The aim here is to find the share of Ag replaced by Pt that gives Ag (fcc) a lattice parameter a of 4.139 Å, within 0.001 Å. All runs use optB88-vdW, in SIESTA. Values can be obtained at 0, 3.7, 6.25 and 12.5 %, but not in between.

Starting at 12.5 %, the value is 4.116 Å. The opening run used the extreme setting at one end. Its result was too low. So the search moves inward to 6.25 %. This gives 4.129 Å.

By a linear estimate from the last two runs, the target lies at about 1.4 %. The next run is at 0 %, the closest setting. It gives 4.144 Å. A linear estimate from the last two runs puts the target near 2.1 %. The closest available setting is 3.7 %, which gives 4.139 Å. This meets the target of 4.139 Å within the tolerance. The search is complete.